The task is to find, among 16 crystals with the cubic perovskite structure, one with a lattice parameter a of 4.0760 Å within 0.0600 Å. Candidates are calculated one after another using r2SCAN in VASP. For every candidate, the mean atomic mass is already known and is given in the following table.

```
candidate  mean atomic mass (u)
BaSiO3                     42.7
CaGeO3                     32.1
NaCaBr3                    60.6
MgAuF3                     55.7
TlHgCl3                   102.3
HfSnO3                     69.0
CsHfF3                     73.7
KMnF3                      30.2
MgCrO3                     24.9
RuPbO3                     71.3
PrGaO3                     51.7
CaHfO3                     53.3
VPbO3                      61.2
MgHgF3                     56.4
AgHgH3                     62.3
CaRuO3                     37.8
```

Earlier results for crystals with the cubic perovskite structure show that those with a higher mean atomic mass mostly have a larger lattice parameter a, and we use this to guide the choice.

1. We start with VPbO3. Its lattice parameter a is calculated to be 3.8782 Å.
2. This is too low, so the next candidate should have a higher mean atomic mass: HfSnO3, with 69.0 u. It gives 4.1062 Å.

That matches the target of 4.0760 Å within the tolerance, and the search is complete after two runs.